For 9 crystals that contain gallium, the band gap is computed one by one with PBE+D3(BJ) using GPAW 26.7.0, until a value of 1.584 eV within 0.060 eV is found. All crystal structures had first been relaxed with r2SCAN before the values were calculated.

The mean atomic mass of each candidate is already known and is listed below.

```
candidate,mean atomic mass (u)
GaInSe3 (P6_3/mmc),84
Al5GaSb6 (Cm),78
GaAlSb2 (Cm),85
AlGaS3 (Cc),39
GaAgTe2 (I-42d),108
AlGa2InSb4 (Pmm2),96
AlGaInSb2As (C222),88
Ga2InSb3 (Imm2),103
AlGaAsP (Pmm2),51
```

Earlier results for crystals that contain gallium show that a higher mean atomic mass mostly goes with a smaller band gap. This is used to guide the choice of candidates.

A first calculation is made for GaAgTe2, giving 0.330 eV.

Too low a value calls for a lower mean atomic mass, and Al5GaSb6, with 78 u, is calculated next, yielding 0.997 eV.

By a straight line through the last two points, the target lies near a mean atomic mass of 52 u. AlGaAsP, with 51 u, comes closest and gives 1.498 eV.

A straight line through the last two results puts the target at a mean atomic mass of about 46 u. Of the candidates left, AlGaS3 comes nearest, at 39 u. It gives 2.264 eV.

On the basis of the results obtained and the rule by which the search was guided, the wanted crystal is expected to have a mean atomic mass between 39 u and 51 u. No untried candidate falls within this range, and the search is therefore closed without a match. The closest result, 1.498 eV, was obtained for AlGaAsP.